We look for the biaxial strain in the (010) plane that brings the maximum zone-centre phonon frequency without LO shift of WMo (Cmmm) to 252.6 cm⁻¹, within 1.0 cm⁻¹, calculating each setting with PBE in CP2K 2026.2. Only the settings -1.5, -0.75, 0, +0.75 and +1.5 % are available, so the search is limited to these values.

At -0.75 %, the first result is 247.7 cm⁻¹. That is too low. One run does not show which way to go, so a second run follows at -1.5 %. It gives 253.1 cm⁻¹. The run at -1.5 % gives 253.1 cm⁻¹, which meets the target of 252.6 cm⁻¹. The search ends here after two runs.